For CuI (zinc blende), the pressure required for a longitudinal speed of sound of 3.662 km/s within 0.007 km/s is located by successive LDA runs in VASP. Calculations are available only at the following settings: 0, 0.5, 1 and 2 GPa.

The first setting, 0.5 GPa, yields 3.636 km/s.

This is below the target. A second run at 2 GPa establishes the direction and gives 3.738 km/s.

Taking the last two results as linear gives about 0.88 GPa for the target. The nearest available setting is 1 GPa, with 3.660 km/s.

This lies within the tolerance, and the search ends.